We searched for the biaxial strain in the (001) plane that gave HfH2 (I4/mmm) a phonon-limited resistivity at 300 K of 11.59 μΩ cm, within 0.30 μΩ cm. The calculations used PBEsol in the unnamed code. We could run the calculations at -1.6, -0.8, 0, +0.8 and +1.6 % and at no other settings.

At -0.8 %, the first run gave 13.24 μΩ cm.

The value lay above the target. One run could not tell us which way to move. At -1.6 %, we got 16.10 μΩ cm.

A linear estimate put the target at about -0.34 %. The next run used 0 %, the nearest setting. Result: 11.78 μΩ cm.

The target was 11.59 μΩ cm, and this result fell within the tolerance. The search ended.